At which biaxial strain in the (0001) plane does MoSe2 (P6_3/mmc) reach a volume per atom of 20.09 Å³, within 0.05 Å³? We determine this by CHGNet 0.3.0+D3(BJ) calculations with the chgnet package. Each run must use one of the settings -1.5, 0, +1.5 and +3 %. Other settings are not available.

Run 1 is made at 0 %. Result: 19.78 Å³. Known from physics: stretching a crystal usually gives it more volume. With the current value too low, the search moves to +3 % and obtains 20.41 Å³.

A straight line through the two latest points gives about +1.5 %. We run the nearest available setting, +1.5 %, and get 20.09 Å³. Since this value is within the tolerance, we stop here, after three runs.